## Memo: which of the films that contain bismuth meets the wanted work function

The question is which of 11 films that contain bismuth has a work function of 3.650 eV, within 0.090 eV. I calculate the work function with PBEsol in VASP 6.6.1, one candidate at a time.

The table below lists the mean nearest-neighbour distance of each candidate from earlier calculations.

| candidate | crystal structure | film | mean nearest-neighbour distance (Å) |
|---|---|---|---|
| SrPd2BiP(110) | I4mm | 4.4 Å | 2.5199 |
| BaRu2BiAs(101) | – | 8 Å, Bi at the surface | 2.6165 |
| PdBi(10-10) | NiAs type | 11.1 Å | 2.7885 |
| Ba2Bi(100) | I4/mmm | 5.2 Å | 3.4714 |
| LiLaBi2(100) | P4/nmm | 9.1 Å | 2.9247 |
| NiBi(11-20) | NiAs type | 8.2 Å | 2.5917 |
| Mg2Bi(010) | Amm2 | 5.3 Å | 3.0170 |
| Ba2BiSb2(001) | Immm | 10.0 Å | 3.2942 |
| MgBi(11-20) | WC type | 5.5 Å | 3.0127 |
| GaNiIrBi(100) | Pmn2_1 | 3.9 Å | 2.4167 |
| SrHfBiSb(11-20) | R3m | 6.4 Å | 2.9651 |

Earlier results for films that contain bismuth show that those with a larger mean nearest-neighbour distance mostly have a smaller work function. This relation guides the choice among the candidates.

For Ba2BiSb2(001), the first candidate, I get 1.509 eV.

Since the result is below the target, I picked a crystal with a smaller mean nearest-neighbour distance: SrPd2BiP(110), at 2.5199 Å. It gives 3.677 eV.

That is within tolerance of the target, so this is the crystal the search was for.